### Setting the product of resistivity and mean free path of IrO2 (rutile) by varying the strain along [001] under uniaxial stress

At what strain along [001] under uniaxial stress does the product of resistivity and mean free path of IrO2 (rutile) reach 11.957 ×10⁻¹⁶ Ω m², to within 0.010 ×10⁻¹⁶ Ω m²? We answer this with r2SCAN calculations in the unnamed code. Calculations are available only at -3, -1.5, 0, +1.5 and +3 %, so the answer has to be one of these settings.

At 0 %, the starting point, the result is 12.016 ×10⁻¹⁶ Ω m². Too high so far. Since one run alone does not show which way to go, a second one follows at +3 %, yielding 12.098 ×10⁻¹⁶ Ω m². A linear estimate based on the last two results gives about −2.2 %. The closest setting available is −1.5 %, and there the result is 11.959 ×10⁻¹⁶ Ω m². We have thus reached 11.957 ×10⁻¹⁶ Ω m² within the tolerance, and the search finishes here.